# Screening of crystals of three elements for a given band gap

We ask which of 10 crystals of three elements has a band gap of 1.08 eV, within 0.05 eV. We compute the band gap for one candidate at a time with MS0 in VASP 6.6.1. Structural relaxation preceded these calculations and used HSE06. The following table gives the known mean atomic mass for all candidates.

| candidate | structure | mean atomic mass (u) |
|---|---|---|
| AlAgSe2 | I-42d | 73.20 |
| InAgSe2 | I-42d | 95.16 |
| HfTiSe4 | Pc | 90.37 |
| GaAlSb2 | I-42d | 85.06 |
| AlSiP3 | Pnma | 29.60 |
| Hf3TiSe8 | P1 | 101.26 |
| Ag3AsS4 | Pmn2_1 | 65.85 |
| AlWO4 | C2/m | 45.80 |
| ZrGe2O6 | P-31m | 36.94 |
| HfTi3Se8 | P1 | 79.49 |

Earlier results for crystals of three elements show that a higher mean atomic mass mostly goes with a smaller band gap. This trend guides the choice of candidates. The search begins with AlAgSe2. Its band gap is 1.78 eV. The value lies above the target, so we move to a higher mean atomic mass. HfTiSe4 has 90.37 u and gives 0.61 eV. By a linear estimate, the target corresponds to a mean atomic mass of about 83.47 u. GaAlSb2, at 85.06 u, is the nearest remaining choice. It yields 1.09 eV. It matches 1.08 eV within the tolerance. The search ends after three runs.